Which of 9 crystals that contain germanium has a minimum direct gap of 1.58 eV within 0.09 eV is determined by LDA calculations in GPAW, one candidate at a time.

Each candidate's mean nearest-neighbour distance, as obtained in earlier calculations, is given in the table.

| candidate | structure | mean nearest-neighbour distance (Å) |
|---|---|---|
| MgGeO3 | P4mm | 1.8521 |
| SiGe2SnO8 | Imm2 | 1.8380 |
| Si5Ge3 | Amm2 | 2.3628 |
| Hf2GeN4 | P2_1/m | 1.9332 |
| K2WGeF12 | Cmmm | 1.8950 |
| Si3Ge3N8 | Imm2 | 1.8476 |
| Si14GeSn | P-42m | 2.3612 |
| MgGeS3 | R-3 | 2.3927 |
| SiGeO4 | P-42_1m | 1.7890 |

For crystals that contain germanium, earlier results show that a larger mean nearest-neighbour distance mostly goes with a smaller minimum direct gap, and the choice of candidates follows this. The search begins with K2WGeF12, at 1.87 eV. This is too high, so a crystal with a larger mean nearest-neighbour distance is next: Hf2GeN4, at 1.9332 Å. It gives 1.59 eV. With the target of 1.58 eV met within tolerance, this crystal ends the search. In total, two runs were made.